Find the biaxial strain in the (0001) plane for which the maximum zone-centre phonon frequency without LO shift of Mg2Cd2TeSe3 (P3m1) is 291.60 cm⁻¹, to within 1.00 cm⁻¹. The maximum zone-centre phonon frequency without LO shift comes from SevenNet-0+D3(BJ) calculations in SevenNet 0.13.0. The available settings are 0, +1.2, +2.4 and +3.6 %. There are no runs at any other setting.

We start at 0 %. That gives 298.72 cm⁻¹.

We started at one end of the settings and landed too high. So the search continues on the only side left, with +1.2 %, giving 291.98 cm⁻¹.

That meets the target of 291.60 cm⁻¹ within the tolerance, which ends the search.